Target: a density of 3.80 g/cm³ for MgSiO3 (R-3), within 0.01 g/cm³, set by pressure. Runs use rigid-ion Morse in LAMMPS 22 Jul 2025. The accessible settings are limited to 0, 3, 6, 9 and 12 GPa.

Starting at 3 GPa gives 3.66 g/cm³. Because pressure raises the density, a value that is too low calls for a move to 6 GPa. That setting gives 3.71 g/cm³. By a straight line through the last two results, the target lies at about 11.4 GPa. Run at the nearest setting, 12 GPa: 3.80 g/cm³. This meets the target within the tolerance, and no further runs are needed.